We are looking for a crystal among 11 crystals of space group P-3m1 whose formation energy is -0.569 eV/atom to within 0.080 eV/atom. The formation energy is calculated for one candidate after another, using PBE in SIESTA. To guide the search, we can use the mean atomic mass of each candidate, which is already known and given in the table.

```
candidate  mean atomic mass (u)
NiAuSn2                  123.27
KTlBr2                   100.82
NaLiFe4O6                 29.11
KTlCl2                    78.59
FeAuTe2                  127.00
TaV                      115.95
KTlI2                    124.32
CaLa3Sn2                 115.70
Hf5NbN6                   89.12
Lu2ScAl9                  53.14
Y2NbTe2S                  93.00
```

To choose among the candidates, we relied on a trend seen in earlier results for crystals of space group P-3m1: a higher mean atomic mass mostly goes with a higher formation energy.

We start with TaV. Its formation energy is 0.354 eV/atom. We need to bring the value down, so the next crystal should have a lower mean atomic mass. We pick Hf5NbN6 (89.12 u) and get -1.783 eV/atom. Drawing a straight line through the last two results, we expect the target near a mean atomic mass of 104.36 u. The closest remaining candidate is KTlBr2 (100.82 u), which yields -1.583 eV/atom. The result is below the target. Following the rule of thumb, we turn to a higher mean atomic mass and try CaLa3Sn2 (115.70 u), which gives -0.587 eV/atom. This crystal fulfils the target of -0.569 eV/atom. It is the one we were looking for, found after four runs.